Which pressure puts the mean nearest-neighbour distance of Sr2TiO4 (I4/mmm) at 2.05 Å, allowing 0.01 Å either way? Runs with PBE in GPAW provide the answer. The calculations could be run only at 0, 5, 10 and 15 GPa.

The first run, at 0 GPa, gives 2.13 Å. The result is too high. Basic physics says that pressure usually brings the atoms closer together. This makes 10 GPa the sensible next setting. It returns 2.08 Å.

The last two runs define a straight line. It hits the target at roughly 16.0 GPa. At 15 GPa, the nearest setting, the value is 2.06 Å. The value falls within the tolerance. With three runs, the search is complete.